Selection among crystals of space group R3m by maximum zone-centre phonon frequency without LO shift

Among 12 crystals of space group R3m, a crystal is sought whose maximum zone-centre phonon frequency without LO shift is 638.0 cm⁻¹ ± 20.0 cm⁻¹. Candidates are calculated one by one with r2SCAN in the unnamed code. For each candidate, the volume per atom is available from earlier calculations. The values are these:

```json
[
  {"candidate": "ZnCdSe2", "volume per atom (Å³)": 25.691},
  {"candidate": "In4SbP3", "volume per atom (Å³)": 27.980},
  {"candidate": "Tl3AsSe3", "volume per atom (Å³)": 30.145},
  {"candidate": "Cd3Hg2Se2S3", "volume per atom (Å³)": 26.995},
  {"candidate": "Ga7As6P", "volume per atom (Å³)": 22.376},
  {"candidate": "In4SbAsP2", "volume per atom (Å³)": 28.690},
  {"candidate": "Al4CdAs4Te", "volume per atom (Å³)": 24.869},
  {"candidate": "Hg2TeSe", "volume per atom (Å³)": 32.504},
  {"candidate": "MgGeN2", "volume per atom (Å³)": 11.924},
  {"candidate": "Si3C", "volume per atom (Å³)": 14.709},
  {"candidate": "Zn5Se4S", "volume per atom (Å³)": 22.082},
  {"candidate": "Mg2ZnCd2Te5", "volume per atom (Å³)": 33.306}
]
```

For crystals of space group R3m, earlier results indicate that the maximum zone-centre phonon frequency without LO shift is mostly lower where the volume per atom is larger. The search uses this as a guide. The first candidate is Cd3Hg2Se2S3, with a maximum zone-centre phonon frequency without LO shift of 284.4 cm⁻¹. Since the value lies below the target, Si3C is chosen for its smaller volume per atom of 14.709 Å³. It yields 726.6 cm⁻¹. Since the value lies above the target, Zn5Se4S is chosen for its larger volume per atom of 22.082 Å³. It yields 317.5 cm⁻¹. Search for 638.0 cm⁻¹: closed without a match. The volume per atom sought lies between 14.709 Å³ and 22.082 Å³, as inferred from the results so far and from the search rule. No remaining candidate lies in that interval. Best result: 726.6 cm⁻¹, for Si3C.